Strain along [100] under uniaxial stress needed for a given volume per atom in TaNbN2 (C2)

Goal: find the strain along [100] under uniaxial stress at which the volume per atom of TaNbN2 (C2) reaches 10.875 Å³, within 0.010 Å³. Calculations with PBE in VASP. We can compute at -3.6, -2.4, -1.2 and 0 %, and at no setting in between.

The starting run, at -2.4 %, yields 10.796 Å³. Current result: too low. Because stretching a crystal usually gives it more volume, -1.2 % is the setting to try next. The run gives 10.869 Å³. That meets the target of 10.875 Å³ within tolerance. Search closed after two runs.